The task was to find which of 11 crystals of space group Cmm2 had a formation energy of -2.1152 eV/atom, within 0.0900 eV/atom. The formation energy was calculated with PBE in CP2K for one candidate at a time. Earlier calculations had given the volume per atom for each candidate, as shown in the following table.

| candidate | volume per atom (Å³) |
|---|---|
| ZrCo5RuGe6 | 13.9 |
| Si2GeSnO8 | 9.6 |
| CrWO6 | 13.5 |
| Al5Cu4Rh3 | 14.1 |
| HfSiGeSnO8 | 10.8 |
| NbVMo2O8 | 11.1 |
| SiGePb2O8 | 11.8 |
| Ti2Ta2CN | 13.3 |
| Zr2SiGeO8 | 10.9 |
| ZrSi2GeO8 | 9.8 |
| AlIn3Sb2As2 | 31.5 |

Among crystals of space group Cmm2, a larger volume per atom had mostly come with a higher formation energy in earlier results, so this trend was followed when picking candidates.

1. The first calculation was for Zr2SiGeO8, and the result was -2.5778 eV/atom.
2. To bring the value up, a candidate with a larger volume per atom was needed. The choice was Al5Cu4Rh3, at 14.1 Å³, and its result was -0.2079 eV/atom.
3. A linear estimate from the last two results placed the target at a volume per atom of about 11.5 Å³. The nearest candidate left was SiGePb2O8 (11.8 Å³), which gave -1.2798 eV/atom.
4. Because the result was too high, the search turned to a smaller volume per atom. NbVMo2O8, with a volume per atom of 11.1 Å³, gave -2.1357 eV/atom.

This matched the target of -2.1152 eV/atom, and the search was stopped.